This section searches for the pressure at which TaNbW2 (F-43m) has a mean nearest-neighbour distance of 2.7534 Å, within 0.0020 Å. The runs use r2SCAN in VASP 6.6.1. Results are available for 0, 3, 6 and 12 GPa, and nowhere in between.

A first calculation at 0 GPa yields 2.7942 Å.

The value so far is too high. Since pressure usually brings the atoms closer together, the next run uses 6 GPa, which gives 2.7732 Å.

By a linear estimate from the last two runs, the target lies at about 11.7 GPa. Running at 12 GPa, the nearest available setting, gives 2.7540 Å.

This is within the tolerance, so the search ends here.